Our target is a mean nearest-neighbour distance of 1.942 Å for Si3GeC2 (P3m1), within 0.002 Å, and the setting to vary is the pressure. Each run is a PBEsol calculation in Quantum ESPRESSO. The calculations can only be run at a fixed set of settings, however: 0, 2, 4 and 8 GPa.

A first calculation at 4 GPa comes out at 1.961 Å.

Because pressure usually brings the atoms closer together, a value that is too high points towards 8 GPa. Running that setting yields 1.942 Å.

That is within the tolerance, so the search stops here.